We seek the share of V replaced by Hf for which the calculated density of states near the Fermi level of V3Pt (Pm-3n) equals 1.169 states/eV per atom within 0.004 states/eV per atom. All runs use PBEsol in SIESTA. All calculations used structures previously relaxed with r2SCAN. For this question, the available settings are 0, 4.17, 8.33 and 16.67 % only.

The first run, at 4.17 %, gives 1.217 states/eV per atom. The value is above the target. Since a single point gives no direction, a second run follows at 8.33 %. It gives 1.171 states/eV per atom. Since this value is within the tolerance, no further run is needed. In total, the search took two runs.